Which of 12 crystals of the CsCl type has an elastic constant C44 of 128.02 GPa, within 3.00 GPa? To answer this, candidates are calculated one after another with EAM in LAMMPS.

For each candidate, the mean nearest-neighbour distance was already available from earlier calculations:

| candidate | mean nearest-neighbour distance (Å) |
|---|---|
| TiAu | 2.86 |
| AgPb | 3.11 |
| MgAu | 2.92 |
| TiPt | 2.79 |
| TiAg | 2.85 |
| FeCo | 2.45 |
| AlNi | 2.45 |
| ZrCu | 2.76 |
| TiCu | 2.67 |
| TaCo | 2.64 |
| TaW | 2.79 |
| TaCu | 2.66 |

For crystals of the CsCl type, earlier results show that a larger mean nearest-neighbour distance mostly goes with a lower elastic constant C44, and the choice of candidates followed this trend.

Starting with TiPt, the calculated elastic constant C44 is 78.65 GPa. Too low, so a crystal with a smaller mean nearest-neighbour distance is tried: FeCo, at 2.45 Å, which gives 129.10 GPa. This is within the tolerance, and the search ended after two runs with this crystal.